## Finding the pressure that gives NiPdPt2Ge4 (Pm) a set density

At which pressure does the density of NiPdPt2Ge4 (Pm) reach 11.286 g/cm³, within 0.020 g/cm³? PBE calculations in GPAW answer this. No setting other than 0, 1.5, 3, 4.5 and 6 GPa can be run.

At 0 GPa, the first result is 10.955 g/cm³. The current result is too low. Because pressure raises the density, the step goes to 1.5 GPa. It gives 11.074 g/cm³.

From a straight line through the last two points, the target lies at about 4.2 GPa. At 4.5 GPa, the nearest available setting, the run gives 11.297 g/cm³. The result is close enough to 11.286 g/cm³, and the search ends here.